Which of 14 crystals of space group Cm has a minimum direct gap of 3.626 eV, within 0.200 eV? This is answered by calculating the minimum direct gap of one candidate at a time, with HSE06 in VASP. The geometries were not relaxed with the method used for the values here, but with r2SCAN.

The table below lists the mean atomic mass of each candidate, which was known before the search began.

```
candidate	mean atomic mass (u)
Al3GaIn2As3P3	58.2
Ta3NbO10	56.8
AlGa5Sb4As2	84.4
Zr2Sn2SeS7	60.3
In2Se2S	83.9
Y2AlGa3N6	41.5
Zr2TiGeO8	35.9
Si10GeSn	39.3
AlIn3B2N6	39.8
YScAlN3	33.8
GaIn5As6	91.1
BaSrTi2O6	41.7
ScAlO3	24.0
Al2InSbP2	58.7
```

Among crystals of space group Cm, earlier results suggest that the minimum direct gap mostly falls as the mean atomic mass rises. The search uses this to choose the next candidate.

First, In2Se2S is calculated. Its minimum direct gap is 1.255 eV.

To bring the result up, the search picks a crystal with a lower mean atomic mass: Ta3NbO10 (56.8 u). It gives 3.309 eV.

Too low, so the next choice is BaSrTi2O6, whose mean atomic mass is lower (41.7 u). The result is 3.717 eV.

The search stops here, since this crystal is the one that was looked for.